We screen 9 crystals that contain zinc for a formation energy of -2.1226 eV/atom, with a tolerance of 0.0700 eV/atom. Each calculation uses SevenNet-l3i5 in SevenNet and treats a single candidate.

The following table gives the known mean atomic mass for all candidates.

| candidate | structure | mean atomic mass (u) |
|---|---|---|
| Zn4Te2SeS | Cm | 78 |
| Zn2SeS | P3m1 | 60 |
| Zn13Cr | C2/m | 64 |
| ZnNiSn2 | P-3m1 | 90 |
| Nb3Zn | Pmm2 | 86 |
| Mg2Zn3O5 | C2/m | 32 |
| Zn2SeS | P6_3mc | 60 |
| Zn3Al2O6 | R3m | 31 |
| Zn4Se3S | P-43m | 66 |

In earlier results for crystals that contain zinc, a higher mean atomic mass usually accompanies a higher formation energy. Candidates are chosen with this in mind. Our first candidate, Mg2Zn3O5, yields -1.8626 eV/atom. Since the value is above the target, we try Zn3Al2O6, with a lower mean atomic mass of 31 u. This gives -2.0856 eV/atom. With this result inside the tolerance, the search identifies this crystal and stops.